Suppose we need a crystal with a mean nearest-neighbour distance of 1.7712 Å, within 0.0200 Å, and we have 10 crystals with the rutile structure to choose from. The mean nearest-neighbour distance is calculated with rev-vdW-DF2 in CP2K, one candidate at a time.

To guide the search, we use the mean atomic mass, which is already known for every candidate and is listed in the following table.

```
candidate  mean atomic mass (u)
MgH2                          9
GeO2                         35
IrO2                         75
WO2                          72
SnO2                         50
Zr2N                         65
IrSe2                       117
TiO2                         27
SiO2                         20
IrS2                         85
```

To choose among the candidates, we rely on earlier results for crystals with the rutile structure. In those, a higher mean atomic mass has mostly been accompanied by a larger mean nearest-neighbour distance. The first candidate is GeO2, and the calculation gives a mean nearest-neighbour distance of 1.9063 Å. The result is too high. Following our rule, we turn to SiO2, which has a lower mean atomic mass of 20 u, and obtain 1.7765 Å. This crystal therefore meets the target of 1.7712 Å within the tolerance, and the search stops after two runs.